Target: a lattice parameter b of 4.9612 Å for ZrHf3 (Pmm2), within 0.0010 Å. Setting: pressure. Method: LDA in SIESTA. The available settings are limited to 0, 0.5, 1 and 2 GPa.

At 0 GPa, the first result is 4.9731 Å. The current value is too high. It is known that pressure usually shortens the lattice parameters, so 0.5 GPa is the sensible next setting. It gives 4.9662 Å. Using a straight line through the two latest runs, the estimate is about 0.86 GPa. The nearest setting available is 1 GPa. Result: 4.9605 Å. That is within tolerance of the target, so the search stops here after three runs.